### Share of Ta replaced by Nb needed for a target Grüneisen parameter in TaC (rock salt)

Target: a Grüneisen parameter of 2.201 for TaC (rock salt), within 0.030. Setting varied: share of Ta replaced by Nb. Method: PET-OMAD-S in UPET 0.3.1. Values are available at 0, 25, 50, 75 and 100 %. Other settings have no entries.

The first run, at 50 %, gives 2.122. This is below the target, and the direction is not yet known. The next run is at 25 % and gives 2.058.

The last two runs give a linear estimate of about 81 %. The next run is at 75 %, the nearest available setting. It gives 2.256. No setting meets the target. 50 % and 75 % are neighbours, and the target of 2.201 lies between their results. Neither result is within the tolerance. The closest is 75 %, with 2.256. A straight line between the two results reaches 2.201 at about 65 %.